Finding a crystal with a wanted minimum direct gap among crystals of space group Imma

Which of the 9 crystals of space group Imma reaches a minimum direct gap of 0.31 eV, within 0.07 eV? We answer this by calculating candidates one at a time with PBEsol in GPAW. For each candidate, the volume per atom is known from previous calculations, as listed below.

```
candidate  volume per atom (Å³)
CrCuSnS4                 18.311
BaPbO3                   15.650
CdTiO3                   10.989
Si2GeN4                   8.907
SnSeS                    24.672
MgZnGeO4                 10.586
BaSnO3                   14.021
YAlSe3                   22.910
ZnCdSiO4                 10.938
```

A useful guide comes from earlier results for crystals of space group Imma: where the volume per atom is larger, the minimum direct gap is mostly smaller. We started with BaSnO3, which gives 0.85 eV. Too high. We therefore moved to a larger volume per atom and took CrCuSnS4, with 18.311 Å³. It yields 0.42 eV. That is too high, so the next candidate should have a larger volume per atom. We chose YAlSe3, whose volume per atom is 22.910 Å³, and it gives 0.58 eV. The result for YAlSe3 moved away from the target, against the rule of thumb, so the volume per atom is not all that counts. Since the value is too high, we picked SnSeS, which has a larger volume per atom of 24.672 Å³. The result is 0.27 eV. This crystal meets the target within the tolerance, so no further candidates were needed after four runs.